Which thickness of a film with (100) faces gives WMo5 (C2/m) the wanted density of states near the Fermi level

Runs with PBEsol in VASP determine at which thickness of a film with (100) faces the density of states near the Fermi level of WMo5 (C2/m) equals 0.97 states/eV per atom, within 0.03 states/eV per atom. The search is limited to the settings 3.8, 7.7, 11.5 and 15.4 Å.

The search begins at 3.8 Å, with a result of 1.24 states/eV per atom.
Because the first run already sits at an extreme setting and its value is too high, the search can only move in one direction. The next run takes 7.7 Å and yields 0.98 states/eV per atom.
That is within the tolerance, which ends the search after two runs.